Our aim is to find the share of S replaced by O at which KS (P-62m) has a lattice parameter a of 7.4070 Å, within 0.0700 Å. To this end we carry out a series of SevenNet-l3i5 calculations in SevenNet. In answering this, we are restricted to the settings at which a run can be made, namely 0, 33.3, 66.7, 83.3 and 100 %.

At 33.3 %, the first calculation gives a value of 8.2697 Å. The value is above the target, but from one run alone we cannot tell in which direction to go. A second run at 83.3 % gives 7.3626 Å. That falls within the tolerance, so no further runs are needed, and the search is complete after two runs. Between the runs, interpolation puts the point of exactly 7.4070 Å near 80.9 %.